## Searching sheets that contain sulfur for one with the wanted electron affinity

Here is the search for an electron affinity of 4.361 eV, within 0.060 eV, among 10 sheets that contain sulfur. The electron affinity was calculated for one candidate at a time, with LDA in SIESTA.

The candidates' band gaps, from calculations done earlier, are set out in this table:

```
candidate,form,band gap (eV)
SnS2,single layer,1.4
TaWS4,single layer,0.0
GaIn2Se2S,single layer,1.9
Cu2WS4,3 layers,1.4
ScBiS3,single layer,1.9
As2S3,single layer,1.0
Hf2SnS6,single layer,0.9
ZrSn3S8,single layer,0.5
W2Se3S,2 layers,1.3
Al4Te2SeS,single layer,1.6
```

Past results for sheets that contain sulfur show the band gap and electron affinity moving in opposite directions for the most part, with a larger band gap generally meaning a smaller electron affinity. That shaped the order of the search. First up was TaWS4, at 5.868 eV. Too high, so I moved to a crystal with a larger band gap, namely As2S3 (1.0 eV), which gave 4.530 eV. Fitting a straight line to the last two results gives a band gap of 1.1 eV or so for the target. Among the rest, W2Se3S is closest at 1.3 eV, and its value came to 4.315 eV. This crystal fits the target, so no further candidates needed checking.